# Screening crystals that contain oxygen by band gap

We want a crystal among 8 crystals that contain oxygen whose band gap is 0.83 eV to within 0.20 eV. Each candidate is calculated separately with PBE in the unnamed code. Known shortest interatomic distances from earlier calculations, one per candidate:

| candidate | shortest distance (Å) |
|---|---|
| CoO (rock salt) | 2.123 |
| NiO (CsCl type) | 2.262 |
| SiO2 (P3_121) | 1.625 |
| ZrSiO4 (I4_1/amd) | 1.639 |
| Na2CO3 (P6_3/mmc) | 1.296 |
| Cu2O (Pn-3m) | 1.862 |
| HfO2 (fluorite) | 2.208 |
| HgO (P3_121) | 2.032 |

In earlier results on crystals that contain oxygen, the band gap was mostly smaller for those with a larger shortest interatomic distance. This trend guides the choice. The search starts with SiO2, which yields 5.68 eV. The result lies above the target. A crystal with a larger shortest interatomic distance comes next, NiO (2.262 Å), and gives 0.00 eV. The last two results, joined by a straight line, point to a shortest interatomic distance of roughly 2.169 Å. Among those left, HfO2 is closest at 2.208 Å, and its result is 3.75 eV. No untried candidate has a shortest interatomic distance between 2.208 Å and 2.262 Å, which is where the results and the search rule place the wanted crystal. The search therefore stops here. Of all results, the one for NiO came closest, with 0.00 eV.